We look for the pressure that brings the density of Sc2BeP2S (P-6m2) to 2.554 g/cm³, to within 0.010 g/cm³, with PBE calculations run in Quantum ESPRESSO. Calculations are limited to the settings 0, 1.5, 3 and 6 GPa.

The first run, at 0 GPa, gives 2.502 g/cm³. So far the result is too low, and pressure raises the density. The search therefore moves to 3 GPa and obtains 2.614 g/cm³. A straight line through the last two results points to roughly 1.4 GPa. We take 1.5 GPa, the nearest setting available, and get 2.559 g/cm³. The result is close enough to 2.554 g/cm³, and the search ends here.